Tuning the maximum zone-centre phonon frequency without LO shift of HfSiO4 (Cmmm) by biaxial strain in the (001) plane

My aim in this section is to find the biaxial strain in the (001) plane at which HfSiO4 (Cmmm) attains a maximum zone-centre phonon frequency without LO shift of 851.6 cm⁻¹, to within 4.0 cm⁻¹. The calculations were done with PBE, using Quantum ESPRESSO. Calculations are available only at the following settings: -1.2, 0, +1.2 and +2.4 %.

At 0 %, the starting point, the result is 829.2 cm⁻¹. That is too low, but from one point alone I cannot tell which direction raises it. I therefore tried -1.2 % and obtained 854.0 cm⁻¹.

This lies within the tolerance of the target, so I end the search here, after two runs. An interpolation between the runs puts the setting for exactly 851.6 cm⁻¹ at roughly -1.08 %.